This section determines the pressure at which the lattice parameter c of KHf2BiO6 (Amm2) reaches 5.676 Å, within 0.010 Å. The question is answered by calculations with PET-OMAD-S in UPET 0.3.1. Results can be obtained at 0, 5, 10 and 15 GPa, and at no other settings.

The starting point is 0 GPa, which gives 5.910 Å. It is known that pressure usually shortens the lattice parameters. As the value at this stage is too high, the search proceeds to 10 GPa, which gives 5.745 Å. A linear estimate based on the last two results places the target near 14.2 GPa. The run is therefore made at 15 GPa, the closest available setting, and yields 5.678 Å. This value lies within the tolerance, and the search concludes.